**The band gap of Ga5InAs3P3 (Pm) as a function of share of As replaced by Sb**

For Ga5InAs3P3 (Pm), we want the share of As replaced by Sb at which its band gap equals 0.508 eV within 0.040 eV. Runs with MS2 in GPAW 26.7.0 settle this. The crystal structures had been relaxed with PBEsol before these calculations. Calculations were possible only at 0, 33.3, 66.7 and 100 %.

At 0 %, the first calculation gives 1.283 eV. Because the starting setting was already at the edge of the range, a result that is too high leaves the search with only one direction to move in. Trying 33.3 % next gives 0.656 eV. Still short of the target after a step in the right direction, we move on to 66.7 % and get 0.617 eV. We are closer, but not there yet, so we continue in the same direction to 100 %, which gives 0.495 eV. Since the result now agrees with the target within the tolerance, no further runs are needed.